Aim: find the biaxial strain in the (100) plane at which La4Y2O9 (C2/m) has a density of 6.354 g/cm³, within 0.006 g/cm³. The runs use r2SCAN in VASP. We can run at -2.25, -1.5, -0.75 and 0 % and at no other settings.

A first calculation at 0 % comes out at 6.311 g/cm³. Because stretching a crystal usually lowers its density, and the current value is too low, -0.75 % is the setting to try next. It gives 6.351 g/cm³. That is near enough to 6.354 g/cm³. Search finished after two runs.